### A crystal with the wanted density of states near the Fermi level, picked from crystals that contain molybdenum

Task: among 10 crystals that contain molybdenum, find one with a density of states near the Fermi level of 0.40 states/eV per atom to within 0.02 states/eV per atom. Candidates are calculated one after another with PBE in Quantum ESPRESSO. All geometries had been relaxed with PBEsol before this step. Here is the mean atomic mass for every candidate, known before the search:

```
candidate  structure  mean atomic mass (u)
MoAs          I4_1md                    85
WMoC2           Pmm2                    76
TiMo5           P2/m                    88
Hf4MoN5         R-3m                    88
AlMoN2         P-3m1                    38
HfCrMo2         P2/m                   106
RhIr2Mo         P3m1                   146
NiMoSi2         P2_1                    53
TaNbMo2         C2/m                   116
WMoN2          P-6m2                    77
```

For crystals that contain molybdenum, past results show mean atomic mass and density of states near the Fermi level mostly rising together: a higher mean atomic mass, a higher density of states near the Fermi level. That steers the search.

1. Run 1 is TaNbMo2, and the density of states near the Fermi level comes out as 0.66 states/eV per atom.
2. Too high, so we chose MoAs, with a lower mean atomic mass of 85 u. It gives 0.70 states/eV per atom.
3. That went the wrong way for MoAs. Mean atomic mass clearly isn't the whole story, but the search goes on. Since the value exceeds the target, the next candidate is NiMoSi2, whose mean atomic mass is lower at 53 u. Its result is 0.39 states/eV per atom.

So this crystal is the one the search was after. Done after three runs.